# Finding the biaxial strain in the (001) plane that gives ZnAgPt2 (P4/mmm) a chosen volume per atom

For ZnAgPt2 (P4/mmm), the question is which biaxial strain in the (001) plane brings the volume per atom to 14.672 Å³, within 0.010 Å³. Runs with PBEsol in the unnamed plane-wave code settle it. We are restricted to the settings -3, -2, -1 and 0 %, since these are the only ones for which calculations can be run.

The first run, at 0 %, gives 14.935 Å³.

The value so far is too high. Since stretching a crystal usually gives it more volume, the next setting lies on the side that corrects this, and it is −2 %. It gives 14.754 Å³.

A straight line through the last two runs reaches the target at about −2.9 %. The nearest setting available is −3 %, which gives 14.665 Å³.

The result meets the target of 14.672 Å³ within the tolerance, which ends the search after three runs.